**SiGeO4 (Cc): density against biaxial strain in the (001) plane**

Aim: find the biaxial strain in the (001) plane at which SiGeO4 (Cc) has a density of 2.906 g/cm³ (tolerance 0.008 g/cm³). Method: PBE, run in GPAW. We are restricted to -1.6, -0.8, 0, +0.8 and +1.6 %. Any other setting cannot be run.

First run at 0 %: 2.830 g/cm³. -1.6 % next, because the value is too low and stretching a crystal usually lowers its density. Result: 2.910 g/cm³. Inside the tolerance, so search finished. Total: two runs.